The question here is at which biaxial strain in the (010) plane the density of Cd3TeO6 (P2_1/c) reaches 7.18 g/cm³, within 0.02 g/cm³. Calculations with PET-MAD-S 1.6 in UPET answer it. Keep in mind that we can only run the calculations at -3, -1.5, 0, +1.5 and +3 %, so the answer has to be one of those settings.

Starting at 0 %, the value is 7.42 g/cm³. The current result is too high, and stretching a crystal usually lowers its density. Putting those two together, the next setting to try was +1.5 %. It gave 7.30 g/cm³. The last two points, joined by a straight line, hit the target at about +3.0 %. The nearest setting to that is +3 %, which comes out at 7.18 g/cm³. That is within the tolerance, so the search stops here.